A target electron affinity among single layers

Goal: among 9 single layers, find one whose electron affinity is 3.9 eV within 0.1 eV. Method: rVV10 calculations in Quantum ESPRESSO, one candidate after another. The crystal structures were relaxed beforehand with a different method, PBE+D3(BJ). The table below lists the band gap for each candidate. These values come from earlier calculations.

| candidate | band gap (eV) |
|---|---|
| ZrP2H2O6 | 4.343 |
| GaSe | 1.931 |
| WMoS4 | 1.794 |
| MgCl2 | 5.964 |
| PtS2 | 1.801 |
| MoS2 | 1.790 |
| HfSeS | 0.781 |
| SnS2 | 1.505 |
| ZrHfO4 | 4.481 |

Earlier results for single layers show that those with a larger band gap mostly have a smaller electron affinity. This rule guides the choice of the next candidate.

The first calculation is for ZrP2H2O6 and gives 2.3 eV. The result is below the target. The next choice is a crystal with a smaller band gap: MoS2, at 1.790 eV. It gives 4.3 eV. From the last two results, a straight line points to a band gap near 2.301 eV. GaSe is nearest among those left, with 1.931 eV, and gives 4.1 eV. The search ends here without a match. From the results so far and the rule that guided the search, the wanted crystal should have a band gap between 1.931 eV and 4.343 eV. None of the untried candidates falls in that range. The closest result was that of GaSe, at 4.1 eV.